The search covers 15 crystals of three elements for an effective hole mass of 1.463 mₑ, within 0.080 mₑ. Each candidate is run separately with AM05 in VASP. Before these calculations, the crystal structures had been relaxed with PBE.

Earlier calculations already provide the minimum direct gaps of the candidates, shown here:

```
candidate  structure  minimum direct gap (eV)
TiSi2O6         C222                    4.102
Si2GeS6         C222                    1.278
Ge2Sn3O10       Cmmm                    0.654
Ba2MgF6        P-3m1                    5.629
Rb2BrCl         P4mm                    4.175
AlGa2As3          Cm                    0.482
AlB5P6            Cm                    1.347
Hf2SiN4           Cc                    2.367
TaSbO5            Pm                    1.792
Al4GaAs5        Imm2                    1.355
Mg6SeS5         P3m1                    2.699
Si2GeN4           Pm                    3.475
Hf4SeS7          R3m                    0.502
Y3In2N5         R-3m                    1.669
SiSn3O8         Pmmm                    0.821
```

Since a larger minimum direct gap has mostly meant a larger effective hole mass for crystals of three elements in earlier results, the next candidate is picked by its minimum direct gap. Starting with SiSn3O8, the calculated effective hole mass is 1.822 mₑ. The result is too high. Next comes AlGa2As3, whose minimum direct gap is smaller (0.482 eV). It gives 0.086 mₑ. A straight line through the last two results puts the target at a minimum direct gap of about 0.751 eV. Of those left, Ge2Sn3O10 comes nearest (0.654 eV) and gives 1.474 mₑ. This is the crystal that was wanted, and the search ends.